For LiInTl2Cl6 (P-3m1), the aim is a uniaxial stress of 0.302 GPa, within 0.060 GPa. The question is what strain along [0001] under uniaxial stress gets there, and PET-OMat-S calculations in UPET 0.3.1 answer it. Here the choice is restricted: a run can be set up at -2, -1, +1 and +2 %, but nowhere else.

At -2 %, the starting point, the result is -0.628 GPa. The result so far is too low, and physics points the way: more stretching needs more tensile stress. Moving accordingly to -1 % gives -0.308 GPa. Going by a straight line through the last two runs, the target should be near +0.9 %. The nearest setting, +1 %, produces 0.283 GPa. Done: +1 % gives 0.283 GPa, which meets the target after three runs.